The aim is to find the strain along [0001] under uniaxial stress at which La2O3 (P-3m1) has a birefringence of -0.0154, to within 0.0010. Each run uses PBE in VASP 6.6.1. Only the settings -2, -1, 0, +1 and +2 % can be computed.

Starting at 0 %, the calculation returns -0.0276.

The result lies below the target. To learn which way to move, a second run is made at +2 %. It gives -0.0416.

A straight line through the last two runs reaches the target at about -1.7 %. The nearest available setting is -2 %, which gives -0.0160.

This is within the tolerance, and the search ends.